## Target Fermi velocity within elemental crystals

The target is a Fermi velocity of 2.66 ×10⁵ m/s, within 0.40 ×10⁵ m/s. The candidates are 13 elemental crystals. One candidate at a time is calculated with LDA in SIESTA 5.4.2.

The volume per atom of every candidate is known from earlier calculations. It is listed below.

```
candidate      volume per atom (Å³)
Al (P6_3/mmc)                  15.8
Bi (fcc)                       30.6
Re (fcc)                       14.4
Sn (Pm-3m)                     27.5
Ru (bcc)                       13.6
Nb (bcc)                       17.2
Ag (R-3m)                      16.0
V (bcc)                        12.7
Mg (R-3m)                      21.6
Ni (bcc)                       10.1
Pd (hcp)                       14.2
Fe (bcc)                       10.5
Bi (hcp)                       30.4
```

This search draws on earlier results for elemental crystals. In those, the Fermi velocity was mostly higher when the volume per atom was larger. The next candidate is chosen accordingly.

The first candidate is Ru. Its Fermi velocity comes out as 3.85 ×10⁵ m/s. The target is lower. Hence V is tried, whose volume per atom is smaller at 12.7 Å³. Its value is 4.23 ×10⁵ m/s. The step to V went the wrong way. The rule of thumb does not always hold. The volume per atom is one factor among others. The next candidate, Ni, has a smaller volume per atom of 10.1 Å³, since the last result was too high. It gives 2.63 ×10⁵ m/s. This is the crystal sought. The search stops after three runs.